At which strain along [010] under uniaxial stress does ZrHfO4 (Pc) have a band gap of 3.96 eV? We accept a deviation of 0.01 eV. The calculations use AM05 in VASP 6.6.1. Pick the setting from this list: -2, -1, 0, +1 and +2 %. Other values cannot be run.

Run 1 is at 0 %. We get 3.92 eV. Too low. With only one run, the direction is unknown. So we try +2 % next and get 3.87 eV.

A straight line through the last two points crosses the target near -1.6 %. The closest setting we can run is -2 %. It gives 3.96 eV. We are close enough to 3.96 eV now, so we stop. In total we made three runs.